Calculations with LDA in VASP 6.6.1 are used to search 9 crystals of four elements for one with a formation energy of −0.53 eV/atom, within 0.08 eV/atom. Only one candidate is calculated at a time. For each candidate, the mean nearest-neighbour distance has been calculated previously. These values are collected in the table.

| candidate | structure | mean nearest-neighbour distance (Å) |
|---|---|---|
| ReWMo2O12 | Imm2 | 1.8205 |
| Ba6SiGeO2 | P4/mmm | 2.8359 |
| CoNiRuSi6 | P3m1 | 2.3035 |
| ScAlMgO4 | Imma | 1.9459 |
| CuAgAuSn | F-43m | 2.7828 |
| MgHfBi2O6 | R3 | 2.0852 |
| BaSn3Pb2O9 | P4/mmm | 2.1939 |
| Zn4CdGeO6 | R3 | 1.9357 |
| Ag2BiAsO6 | R3 | 1.9705 |

Earlier results for crystals of four elements show that those with a larger mean nearest-neighbour distance mostly have a higher formation energy. This is used to guide the choice of the next candidate.

A first calculation is made for ReWMo2O12, giving −2.25 eV/atom.

As the result is too low, CoNiRuSi6 is taken next, its mean nearest-neighbour distance of 2.3035 Å being larger. The calculation gives −0.48 eV/atom.

The search is concluded here, as this crystal gives the required value.